The target was a minimum direct gap of 2.4 eV, within 0.1 eV. The candidates were 10 crystals of space group P2_1 that contain oxygen. I calculated one at a time, with PBE in the unnamed code.

The table lists the formation energy of every candidate. These values come from earlier calculations.

| candidate | formation energy (eV/atom) |
|---|---|
| ZrSiN2O | -1.735 |
| HfSiN2O | -1.766 |
| ZrHfO4 | -3.441 |
| SiGeO4 | -2.177 |
| TiSnO4 | -2.152 |
| SiGeN2O | -1.050 |
| TiSiN2O | -1.678 |
| YTaO4 | -3.178 |
| GeSnO4 | -1.446 |
| SnCO4 | -1.185 |

I chose by formation energy. In earlier results for crystals of space group P2_1 that contain oxygen, crystals with a higher formation energy mostly have a smaller minimum direct gap.

1. The first candidate was YTaO4. Its minimum direct gap came out at 3.4 eV.
2. Too high. Next was TiSnO4, with a higher formation energy of -2.152 eV/atom. The result was 2.8 eV.
3. From the last two results, a linear estimate suggests a formation energy of about -1.468 eV/atom. So I ran GeSnO4, whose formation energy of -1.446 eV/atom is closest. That gave 2.4 eV.

This one fits, so I stopped here.